Goal: a lattice parameter c of 5.9880 Å for Cs2PbO3 (Cmcm), within 0.0040 Å, by choosing the share of Cs replaced by K. Method: PBEsol, run in Quantum ESPRESSO 7.5. Runs are available only at 0, 25, 75 and 100 %.

The starting point is 0 %. There the value is 6.0630 Å. The search starts at the edge of the range of settings. That first value is already too high. So every remaining candidate lies on one side. Next comes 75 %. The result is 6.0095 Å.

The last step went the right way but not far enough. So the next run is at 100 %, further on. It gives 5.9885 Å. This meets the target within the tolerance. The search took three runs.

For reference, the next table gathers all of these runs in the order in which they were done.

| share replaced (%) | c (Å) |
|---|---|
| 0 | 6.0630 |
| 75 | 6.0095 |
| 100 | 5.9885 |